# Target density of ZnCd2Te2Se (Imm2) via control of biaxial strain in the (100) plane

The question is at which biaxial strain in the (100) plane the density of ZnCd2Te2Se (Imm2) equals 5.60 g/cm³, to within 0.01 g/cm³. It is answered by r2SCAN calculations carried out in GPAW 26.7.0. Runs are available only at the following settings: 0, +1, +2 and +3 %.

First run: setting 0 %, result 5.66 g/cm³. As stretching a crystal usually lowers its density, a value that is too high indicates on which side to continue. The next run uses +2 % and yields 5.53 g/cm³. From a linear estimate the target lies at about +0.9 %. At +1 %, the nearest available setting, the value is 5.60 g/cm³. This meets the target within the tolerance, which concludes the search.